Finding the crystal among crystals of space group P4/mmm with the wanted elastic constant C44

Which of these 9 crystals of space group P4/mmm has an elastic constant C44 of 44 GPa, within 3 GPa? We calculate the elastic constant C44 one candidate at a time with MACE-MPA-0+D3(BJ) in MACE 0.3.16. From previous calculations we know the mean nearest-neighbour distance for every candidate. Here they are:

```
candidate      mean nearest-neighbour distance (Å)
Sr6SnPbO2                                     2.76
BaSr2Ti4PbO12                                 2.13
Na2TaNbO6                                     2.15
BaTiAl2O6                                     1.99
BaSrSO                                        2.86
BaHfAl2O6                                     2.00
BaZrAl2O6                                     2.01
TiPbSeO2                                      2.27
TiSnPb2O6                                     2.14
```

For crystals of space group P4/mmm, past results suggest that a lower elastic constant C44 usually comes with a larger mean nearest-neighbour distance. We pick candidates with that in mind.

Our first calculation, for BaZrAl2O6, gives 131 GPa. Too high. Going to a larger mean nearest-neighbour distance, we tried BaSrSO (2.86 Å) and got 23 GPa. A linear estimate from the last two results points to a mean nearest-neighbour distance near 2.69 Å. The nearest remaining candidate is Sr6SnPbO2 (2.76 Å), which gives 43 GPa. So this is the crystal we were looking for, and the search ends after three runs.